**Finding the pressure that gives MgS (P6_3mc) the lattice parameter a I want**

The aim is to locate the pressure for which the lattice parameter a of MgS (P6_3mc) comes to 4.0276 Å within 0.0060 Å, using PBE in SIESTA 5.4.2. Keep in mind that the available settings are limited to 0, 1.5, 3, 4.5 and 6 GPa.

The first run, at 4.5 GPa, gives 3.9689 Å. Because pressure usually shortens the lattice parameters, a result that is too low points toward 3 GPa. Running that setting gives 3.9979 Å.

Following a linear estimate based on the last two runs, the target lies near 1.5 GPa. The nearest available choice, 1.5 GPa, gives 4.0286 Å. That falls within the tolerance, so no further runs are needed.